### Tuning the transverse strain of Y2GaInO6 (P-6m2) by strain along [1-100] under uniaxial stress

The aim is to find the strain along [1-100] under uniaxial stress at which the transverse strain of Y2GaInO6 (P-6m2) reaches 0.3 %, within 0.1 %. This is determined by calculations with PET-OMat-S+D3(BJ) in UPET 0.3.1. No settings other than -2, -1, +1 and +2 % are accessible to calculation.

The initial run is made at +2 % and gives -0.7 %. At this stage the result was too low. It is known that a crystal that is stretched in one direction usually shrinks across it. Accordingly, the search moved to +1 %, where the calculated value was -0.3 %. The straight line through the two most recent points crosses the target at about -0.5 %. A run at -1 %, the nearest available setting, gives 0.3 %. This satisfies the tolerance. In total the search comprised three runs.